We look among 11 elemental crystals for a maximum zone-centre phonon frequency without LO shift of 291.68 cm⁻¹, within 10.00 cm⁻¹. The maximum zone-centre phonon frequency without LO shift is computed for a single candidate at a time, using PET-MAD-S 1.6 in UPET 0.3.1.

Past calculations have worked out the mean nearest-neighbour distance for each of these crystals. The table below collects them.

| candidate | mean nearest-neighbour distance (Å) |
|---|---|
| Be (hcp) | 2.214 |
| Si (diamond) | 2.358 |
| Te (P3_221) | 2.831 |
| Ga (Cmce) | 2.492 |
| Te (P3_121) | 2.831 |
| Si (Ia-3) | 2.325 |
| Si (R-3) | 2.355 |
| Li (R-3m) | 3.093 |
| Ge (diamond) | 2.463 |
| Al (P6_3/mmc) | 2.820 |
| Ag (hcp) | 2.902 |

A rule of thumb guides the next pick. In earlier results for elemental crystals, those with a larger mean nearest-neighbour distance mostly have a lower maximum zone-centre phonon frequency without LO shift.

1. First up is Ga, with a maximum zone-centre phonon frequency without LO shift of 245.83 cm⁻¹.
2. That is too low. So the next crystal should have a smaller mean nearest-neighbour distance. We pick Ge, with 2.463 Å. It gives 285.64 cm⁻¹.

That is close enough to 291.68 cm⁻¹. The search among the crystals ends here.